Which of 11 crystals of three elements has a band gap of 3.078 eV, within 0.100 eV? Candidates are calculated one by one with r2SCAN in VASP 6.6.1.

Formation energy of the candidates, from earlier calculations:

```
candidate         structure  formation energy (eV/atom)
PbZrO3                 Amm2                     -2.7585
Hf3Al3C5           P6_3/mmc                     -0.7941
CsCdBr3    cubic perovskite                     -1.5827
ZnBC                  P-6m2                      0.2611
MoSiC2               P6_3mc                      0.2112
YAlAs2                 P3m1                     -0.8215
MgTlBi               P4/nmm                     -0.2132
ZnSO4                 F-43m                     -1.5219
Ta3VS10                Amm2                     -0.7101
CaCu2Sn2             P4/nmm                     -0.3084
MgZnO2               Pna2_1                     -2.2988
```

Earlier results for crystals of three elements show that a higher formation energy mostly comes with a smaller band gap. This guides the choice of candidate.

Starting point YAlAs2, result 1.309 eV.

Result too low. Next candidate CsCdBr3, formation energy -1.5827 eV/atom, lower than before. Result 1.400 eV.

The result is below target, so PbZrO3, with a lower formation energy of -2.7585 eV/atom, is next. It gives 3.092 eV.

Target met. This crystal ends the search after three runs.